### Surface energy of films that contain sodium: search for a target value

Among 13 films that contain sodium, one with a surface energy of 0.55 J/m², to within 0.02 J/m², is sought. Each candidate is calculated in turn with MACE-MPA-0 in MACE 0.3.16. Earlier calculations give the mean nearest-neighbour distance for every candidate, as listed below.

```
candidate,crystal structure,film,mean nearest-neighbour distance (Å)
NaTaO3(001),Pnma,5.5 Å,1.99
NaLaSeO(11-20),R3m,12.0 Å,2.48
Na2La2Sb2O(100),Imm2,11.7 Å,2.67
NaCrSe2(11-20),R-3m,7.6 Å,2.58
Na2Te(010),Pnma,7.2 Å,3.02
NaCoO2(11-20),R-3m,4.4 Å,1.96
NaLiTi2O4(010),C2/m,5.8 Å,1.97
NaAlGe(100),P4/nmm,4.2 Å,2.68
Na3BiO4(100),I-42m,10.5 Å,2.13
Na2CdSi(110),F-43m,7.4 Å,2.91
NaCdSb(010),Pnma,11.8 Å,2.98
NaTl(110),CsCl type,13.6 Å,3.32
NaLiY2Se4(010),C2/m,10.1 Å,2.76
```

The choice among films that contain sodium is guided by earlier results. Within films that contain sodium, a larger mean nearest-neighbour distance mostly comes with a lower surface energy. Na2Te(010) comes first and gives a surface energy of 0.34 J/m². The target lies above this value, so Na2La2Sb2O(100), at a smaller mean nearest-neighbour distance of 2.67 Å, is calculated next: 0.54 J/m². This crystal meets the target of 0.55 J/m², so the search stops here.